## Picking a crystal by band gap from among crystals that contain indium

Let's find a crystal among 11 crystals that contain indium whose band gap is 1.51 eV, within 0.10 eV. We run GPAW 26.7.0 with GLLB-SC on one candidate at a time. The geometry of each crystal comes from an earlier relaxation with PBEsol.

The table below gives the mean atomic mass of each candidate, which we know in advance.

| candidate | mean atomic mass (u) |
|---|---|
| Al2InAsP2 (P3m1) | 50.9 |
| GaIn3P4 (P-43m) | 67.3 |
| In2Te3 (P6_1) | 122.5 |
| In2BrN (R3m) | 80.9 |
| GaInP2 (P-4m2) | 61.6 |
| In2SiGeO7 (Cm) | 40.2 |
| YSc5InN7 (Cm) | 37.6 |
| AlGa6InN8 (P-42m) | 42.0 |
| InP (wurtzite) | 72.9 |
| Na2In2GeS6 (Cc) | 49.1 |
| InCuTe2 (I-42d) | 108.4 |

Earlier results give a useful rule for crystals that contain indium: where the mean atomic mass is higher, the band gap is mostly smaller. We let this guide the choice.

First up is In2SiGeO7, with a band gap of 4.89 eV. The result exceeds the target. The next choice, In2Te3, has a higher mean atomic mass of 122.5 u and gives 1.49 eV. That settles it: this is the crystal we were looking for, found after two runs.